At which strain along [111] under uniaxial stress does the mean nearest-neighbour distance of Mo (bcc) come to 2.714 Å, within 0.001 Å? r2SCAN calculations in the unnamed plane-wave code were used to find out. Runs were possible only at 0, +1, +2 and +3 %.

The first run, at 0 %, gave 2.728 Å. The search started from an end setting, where the value was found to be too high. This left settings on one side only. +2 % followed and yielded 2.719 Å.

A straight line through the last two runs reached the target at about +3.1 %. The nearest available setting was +3 %, which gave 2.714 Å. The tolerance was met, and the search ended here.